### How the share of W replaced by Mo sets the volume per atom of ZrHfW4 (F-43m)

Our aim is a volume per atom of 18.413 Å³ for ZrHfW4 (F-43m), within 0.020 Å³, by choosing the share of W replaced by Mo. We find the right setting through PBE calculations done with VASP. The settings open to us are limited to 0, 25, 50, 75 and 100 %, so only these can be considered.

We start with 75 % and obtain 18.319 Å³.

The value is below the target. With only one run we cannot yet tell the direction, so we try 50 % next, which gives 18.401 Å³.

With 18.401 Å³ at 50 %, the target of 18.413 Å³ is met. This took two runs in all.